# Screening of crystals of space group P-6m2 for a chosen mean nearest-neighbour distance

Target: a mean nearest-neighbour distance of 2.544 Å, within 0.030 Å. Candidates: 9 crystals of space group P-6m2. Each is calculated in turn with PBE in VASP. The candidates and their known mean atomic masses are as follows.

| candidate | mean atomic mass (u) |
|---|---|
| Hf3GeSn2 | 140.92 |
| Al4AsPO3 | 29.09 |
| Zr4GaIn | 91.57 |
| Pd2BiSb | 135.90 |
| Mg2Zn | 38.00 |
| CsBa2AsBr2 | 107.05 |
| Mg2Cu4SiSn | 56.20 |
| Li6CS | 10.71 |
| Nb3CN2 | 53.12 |

The choice of candidates relies on earlier results for crystals of space group P-6m2. There, the mean nearest-neighbour distance mostly rises with the mean atomic mass. Those with a higher mean atomic mass mostly have a larger mean nearest-neighbour distance.

1. The first calculation is for Al4AsPO3. The result is 2.165 Å.
2. Too low. The next pick is Mg2Cu4SiSn, whose mean atomic mass is higher, at 56.20 u. It gives 2.466 Å.
3. The result falls short. The search moves to a higher mean atomic mass. The candidate is Zr4GaIn, at 91.57 u. The result is 2.892 Å.

Outcome: no crystal found. Range expected for the mean atomic mass: 56.20 u to 91.57 u. This range follows from the results so far and the search rule. No untried candidate lies within it. Closest result: 2.466 Å, obtained for Mg2Cu4SiSn. Runs made in total: three runs.